This search looks for the pressure at which BaZrAl4Au4 (P4mm) has a volume per atom of 20.290 Å³, within 0.080 Å³. Each run uses PBE in VASP. Runs are available only at 0, 2, 4, 6 and 8 GPa.

The search starts at 0 GPa. The result is 20.734 Å³. So far the result is too high. Because pressure lowers the volume per atom, the search moved to 4 GPa. That run gave 19.868 Å³.

A straight line through the last two results meets the target near 2.1 GPa. The run at 2 GPa gives 20.271 Å³. The search finished after three runs. The last result is within the tolerance.

The table below lists all runs described above, in the order in which they were made.

| pressure (GPa) | volume per atom (Å³) |
|---|---|
| 0 | 20.734 |
| 4 | 19.868 |
| 2 | 20.271 |